The target is a mean nearest-neighbour distance of 2.034 Å for AlGaCd3SnO8 (Cm), within 0.002 Å. To find the biaxial strain in the (010) plane that gives it, runs with PBE in VASP 6.6.1 were made. Only the following settings are available for the runs: -2, -1, 0, +1 and +2 %.

At 0 %, the first run gives 2.024 Å.

It is known that stretching a crystal usually moves its atoms apart. As the current value is too low, the next setting is +1 %, and it gives 2.033 Å. This lies within the tolerance, and the search ends here.